The question here is at which biaxial strain in the (001) plane the volume per atom of Si5GeN8 (Pm) reaches 10.841 Å³, within 0.020 Å³. I answered it with PBE calculations in VASP. I could run the calculations only at the following settings: -1.5, -0.75, 0, +0.75 and +1.5 %.

I began at 0 %, which gave 10.944 Å³. It is known that stretching a crystal usually gives it more volume. Because the current value was too high, this pointed to −1.5 % as the next setting, and the run there gave 10.731 Å³. From a straight line through the previous two runs, I estimated about −0.73 %. The nearest setting available was −0.75 %, where the value came out as 10.837 Å³. The result meets the target of 10.841 Å³ within the tolerance, which ended the search after three runs.

The table below collects each of these runs in chronological order.

```json
[
  {"strain (%)": 0, "volume per atom (Å³)": 10.944},
  {"strain (%)": -1.5, "volume per atom (Å³)": 10.731},
  {"strain (%)": -0.75, "volume per atom (Å³)": 10.837}
]
```